The question is at which strain along [100] under uniaxial stress the product of resistivity and mean free path of ZrH2 (I4/mmm) reaches 17.2 ×10⁻¹⁶ Ω m², within 0.1 ×10⁻¹⁶ Ω m². We answer it with PBEsol calculations in the unnamed plane-wave code. Any run has to use one of -3.6, -2.4, -1.2 and 0 %. Settings in between are not available.

We start at 0 % and get 19.4 ×10⁻¹⁶ Ω m².

The first run used an end of the available range and gave a value above the target. Only settings on one side remain, so −2.4 % is run next. It gives 18.3 ×10⁻¹⁶ Ω m².

Good direction, not there yet. Going further to −3.6 % gives 17.2 ×10⁻¹⁶ Ω m².

That is inside the tolerance. No further runs are needed.